Choosing the strain along [100] under uniaxial stress that gives Cd2TeSe (P4/nmm) a wanted mean nearest-neighbour distance

Here the task is to find which strain along [100] under uniaxial stress gives Cd2TeSe (P4/nmm) a mean nearest-neighbour distance of 2.827 Å, within 0.001 Å, and r2SCAN calculations in VASP 6.6.1 do the work. Keep in mind, though, that runs are possible at -1.5, 0, +1.5 and +3 % and nowhere in between.

We start at 0 %, which gives 2.829 Å. That's above the target. Since one run can't tell us the direction, we add a run at -1.5 %, which gives 2.831 Å. A straight line through the last two runs reaches the target at about +1.5 %. The nearest setting we can use is +1.5 %, and it gives 2.827 Å. That meets the target. At +1.5 % we have 2.827 Å, and it took three runs to get there.